### The biaxial strain in its plane at which WMoS4 (single layer) attains a prescribed mean nearest-neighbour distance

The question considered here is which biaxial strain in its plane brings the mean nearest-neighbour distance of WMoS4 (single layer) to 2.4081 Å, to within 0.0006 Å. It is answered by calculations in GPAW 26.7.0 with PBE. Runs were possible at -1, -0.5, 0, +0.5 and +1 % only, and the discussion below is confined to these settings.

The search begins at 0 %, where the result is 2.4141 Å.

At -1 %, the calculation gives 2.4079 Å. This setting was selected because the preceding value was too high and because stretching a crystal usually moves its atoms apart.

With this result, the target of 2.4081 Å is met within the tolerance, and the search concludes after two runs.

By interpolation between the results, the setting for exactly 2.4081 Å is estimated at about -0.968 %.